This part of the work searches over share of Hg replaced by Zn for HgTe (zinc blende) until its maximum zone-centre vibration frequency matches 201.88 cm⁻¹ to within 20.00 cm⁻¹, using Stillinger-Weber calculations in LAMMPS 22 Jul 2025. The available settings are 0, 25, 50, 75 and 100 %, and nothing in between can be run.

At 75 %, the starting point, the result is 270.66 cm⁻¹. Since the value is too high and one run can't show the direction, we checked 100 % as well, which gives 279.54 cm⁻¹. Wrong direction. Switching to the other side, at 25 %, we get 247.87 cm⁻¹. That step went the right way but not far enough, so we moved on to 0 %. It gives 170.78 cm⁻¹. This search finds no suitable setting. The results for 0 % and 25 %, which are neighbours, enclose 201.88 cm⁻¹ without either falling inside the tolerance. 0 % gets closest, with 170.78 cm⁻¹, and a linear interpolation suggests about 10 % would be needed.